**Finding the strain along [001] under uniaxial stress at which Pb2SeS (P4/mmm) reaches a target density**

For Pb2SeS (P4/mmm), which strain along [001] under uniaxial stress brings the density to 7.64 g/cm³? We accept a result within 0.01 g/cm³. Calculations are done with TPSS, using VASP. Only 0, +1, +2 and +3 % can be used as settings.

First run: 0 %. Result: 7.77 g/cm³. The value so far is too high. Since stretching a crystal usually lowers its density, the next setting is +1 %. It gives 7.70 g/cm³. The linear estimate from the last two runs is about +1.9 %. We take +2 %, the closest available setting. The result is 7.64 g/cm³. This meets the target of 7.64 g/cm³. The search took three runs.